For Hg2TeSe (P-4m2), the strain along [001] under uniaxial stress is sought at which the volume per atom equals 33.683 Å³ within a tolerance of 0.020 Å³. The calculations are done with PBE in VASP 6.6.1. Runs are possible at -4.5, -3, -1.5 and 0 %, and at no intermediate or other setting.

The search begins at -3 %, where the result is 33.618 Å³. The result so far is too low, and since stretching a crystal usually gives it more volume, the setting -1.5 % is the appropriate next step. It gives 33.718 Å³. The target of 33.683 Å³ lies between the results for -3 % and -1.5 %, which are neighbouring settings, but neither result is within the tolerance. The closer of the two is -1.5 %, with 33.718 Å³. A straight line between the two results reaches the target at about -2.0 %.